The search covers 11 crystals of space group P-3m1. For each candidate, the unnamed code calculates the density with PBE. The target is 3.2 g/cm³, with a tolerance of 0.5 g/cm³. The mean atomic mass of every candidate is already known and is listed below.

```
candidate	mean atomic mass (u)
Re3B2	116.05
Mg3CdS2	41.57
CdPbO2	87.90
Rb2Zn2P	66.53
Hf4O3	108.85
Na3Cl2	27.97
Li2H	4.96
Cu3O2	44.53
BiSbS4	76.50
Cs2B3	59.65
Si2Ge3	54.81
```

Earlier results for crystals of space group P-3m1 show that those with a higher mean atomic mass mostly have a higher density. This guides the choice of candidates.

The search starts with Li2H. The result is 0.7 g/cm³.

Since the value is too low, the next crystal needs a higher mean atomic mass. Na3Cl2 has a mean atomic mass of 27.97 u. Its calculated value is 1.7 g/cm³.

From the two latest results, a linear estimate puts the target at a mean atomic mass of 62.48 u. The next candidate is Cs2B3, whose mean atomic mass is 59.65 u. The calculation gives 4.6 g/cm³.

Fitting a straight line to the last two results gives a mean atomic mass of about 44.36 u. Of the candidates left, Cu3O2 is closest, with 44.53 u. It yields 7.2 g/cm³.

Cu3O2 breaks the expected tendency. Its result is further from the target than before. The mean atomic mass is therefore not the only factor. Since the value is too high, the next crystal needs a lower mean atomic mass. Mg3CdS2 has a mean atomic mass of 41.57 u. Its calculated value is 3.4 g/cm³.

The sought crystal has been found. No further candidates are checked.